Using LDA+U in Quantum ESPRESSO 7.5, we calculate the band gap of 14 crystals of three elements one by one until a value of 1.4 eV, within 0.1 eV, is found.

Earlier calculations provide the volume per atom for every candidate. These values are collected below.

<table>
<tr><th>candidate</th><th>structure</th><th>volume per atom (Å³)</th></tr>
<tr><td>HfTiO4</td><td>I-4m2</td><td>12.414</td></tr>
<tr><td>HfTiS6</td><td>Pm</td><td>18.455</td></tr>
<tr><td>CaTiO3</td><td>cubic perovskite</td><td>11.147</td></tr>
<tr><td>Zn4SeS3</td><td>P3m1</td><td>19.443</td></tr>
<tr><td>MgZn3Se4</td><td>P3m1</td><td>22.553</td></tr>
<tr><td>Hg4SeS3</td><td>P3m1</td><td>25.459</td></tr>
<tr><td>MgAl2O4</td><td>spinel</td><td>9.266</td></tr>
<tr><td>AlCuTe2</td><td>P3m1</td><td>26.892</td></tr>
<tr><td>MgZn3O4</td><td>Pm</td><td>11.490</td></tr>
<tr><td>VCdO3</td><td>Cmmm</td><td>15.535</td></tr>
<tr><td>MgZn3S4</td><td>P3m1</td><td>19.451</td></tr>
<tr><td>Cd4SeS3</td><td>P3m1</td><td>24.759</td></tr>
<tr><td>MgZnO2</td><td>P4/mmm</td><td>9.239</td></tr>
<tr><td>Zn2SiO4</td><td>spinel</td><td>9.374</td></tr>
</table>

For crystals of three elements, earlier results indicate that the band gap is mostly smaller when the volume per atom is larger. The search makes use of this.

The first candidate is Cd4SeS3, with a band gap of 0.6 eV. The value falls short of the target, so we turn to a smaller volume per atom and calculate MgZn3Se4 (22.553 Å³), which yields 1.5 eV. With this result, the crystal sought has been found, after two runs in total.